At which biaxial strain in the (001) plane does the mean nearest-neighbour distance of ScZr3Si4 (Imm2) reach 2.6050 Å, within 0.0010 Å? This was determined by MACE-MPA-0 calculations in MACE. Runs can be carried out at 0, +1, +2 and +3 % and at no other settings.

The value obtained at 0 %, the starting point, is 2.5876 Å. The result up to this point is too low. Given that stretching a crystal usually moves its atoms apart, the setting +2 % is taken next, and it gives 2.6021 Å. Since the last change was in the correct direction but insufficient, +3 % is tried next and yields 2.6070 Å. The results for +2 % and +3 %, which are neighbours among the available settings, lie on opposite sides of 2.6050 Å, and neither is within the tolerance. The closest result is that of +3 %, namely 2.6070 Å. Drawing a straight line between the two results, the target is met at about +2.6 %.